The goal is a transverse strain of -0.103 % for WMoO4 (P-6m2), give or take 0.020 %. The question is what strain along [1-100] under uniaxial stress gets there. We use PBE+D3(BJ) calculations in GPAW to find out. Runs were possible at a fixed set of settings only. These were -1, -0.5, +0.5 and +1 %.

The first run is at -1 %. It gives 0.225 %. The current value is too high. Here the physics helps, since a crystal that is stretched in one direction usually shrinks across it. The next setting is therefore +0.5 %. It gives -0.110 %. That is within the tolerance, and the search ends.